# Screening films with (111) faces for a set value of electron affinity

This search runs through 11 films with (111) faces to find an electron affinity of 4.300 eV, allowing 0.200 eV. Calculations with PBE in Quantum ESPRESSO are done for one crystal at a time. The geometries come from an earlier relaxation with PBEsol.

Values of the band gap from earlier calculations are given below for all candidates.

| candidate | crystal structure | film | band gap (eV) |
|---|---|---|---|
| Cu2O(111) | Pn-3m | 9.8 Å | 0.585 |
| Si3Cl(111) | – | 9 Å, H-capped, Cl at the surface | 0.928 |
| Si3F(111) | – | 9 Å, H-capped, F at the surface | 0.881 |
| Ge(111) | diamond | 16.4 Å, H-capped | 0.301 |
| Si3Br(111) | – | 9 Å, H-capped, Br at the surface | 0.869 |
| Mg2Ge(111) | – | 11 Å, Mg at the surface | 0.509 |
| Cs2SnI6(111) | Fm-3m | 20.0 Å | 0.148 |
| Ca2OsH6(111) | Fm-3m | 4.1 Å | 2.547 |
| SrF2(111) | fluorite | 16.6 Å | 6.476 |
| Si(111) | diamond | 12.6 Å, H-capped | 0.974 |
| Na2Te(111) | antifluorite | 8.4 Å | 2.201 |

Among films with (111) faces, a larger band gap has mostly gone with a smaller electron affinity in earlier results. The choice of candidates follows this. The calculation for Ca2OsH6(111), the first candidate, yields 1.174 eV. Since the value is too low, the search moves to a smaller band gap. Cs2SnI6(111), with 0.148 eV, gives 5.415 eV. The last two results, taken on a straight line, point to a band gap near 0.779 eV. The next candidate is therefore Si3Br(111), at 0.869 eV, which gives 4.414 eV. The search is complete. This crystal is the one that was looked for.